Which of the films that contain indium has the ionisation energy we want

Let's search 13 films that contain indium for one whose ionisation energy comes to 6.67 eV, within 0.08 eV, calculating one candidate at a time with PBEsol in Quantum ESPRESSO. One thing to keep in mind is that the structures were relaxed beforehand with a different method, PBE. So we start from what earlier calculations give for the band gap of each candidate:

```
candidate           crystal structure                    film  band gap (eV)
AlGaInP3(010)                    Imm2                   8.0 Å          1.202
GaInN2(010)                    Pmc2_1                   5.9 Å          0.872
Al2Ga2InAs5(11-20)                R3m                   6.2 Å          0.351
GaInAsP(11-20)                   P3m1                   8.3 Å          1.336
In3SbP2(010)                     Imm2                  13.1 Å          0.356
In2O3(0001)                      R-3c                   7.4 Å          1.460
Y3Sc2InN6(010)                      –   7 Å, Y at the surface          0.723
ScInN2(11-20)                    R-3m                   9.9 Å          0.384
AlIn2As3(100)                   I-4m2                   8.5 Å          0.944
In2CS(11-20)                      R3m                   7.7 Å          0.536
In2TeC(11-20)                     R3m                   8.0 Å          0.623
La2YSc2InN6(010)                    –  7 Å, La at the surface          0.424
InCuSe2(110)                    I-42d                   4.2 Å          1.211
```

Going by earlier results for films that contain indium, those whose band gap is larger mostly have an ionisation energy that is higher. That steers the next pick. Starting with Y3Sc2InN6(010), we get an ionisation energy of 3.37 eV. Below the target. Next is GaInAsP(11-20), whose band gap is larger at 1.336 eV, giving 5.29 eV. The result lies below the target. The next candidate therefore has a larger band gap, namely In2O3(0001) at 1.460 eV, and gives 6.65 eV. Here we have it: this crystal is the one we wanted.